Finding the pressure that gives ZnS (zinc blende) a chosen entropy at 298 K

We look for the pressure that gives ZnS (zinc blende) an entropy at 298 K of 29.28 J/(K·mol of atoms), to within 0.06 J/(K·mol of atoms). Each run is a PBEsol calculation in Quantum ESPRESSO 7.5. Each run must use one of the listed settings. These are 0, 2.5, 5, 7.5 and 10 GPa.

We start at 7.5 GPa. The result is 28.24 J/(K·mol of atoms). Below target. To learn which way to move, a second run is made at 2.5 GPa. It gives 28.83 J/(K·mol of atoms).

The linear estimate from the last two runs is -1.3 GPa. Nearest to that is 0 GPa, which gives 29.29 J/(K·mol of atoms). The result matches 29.28 J/(K·mol of atoms) within the tolerance. We stop here.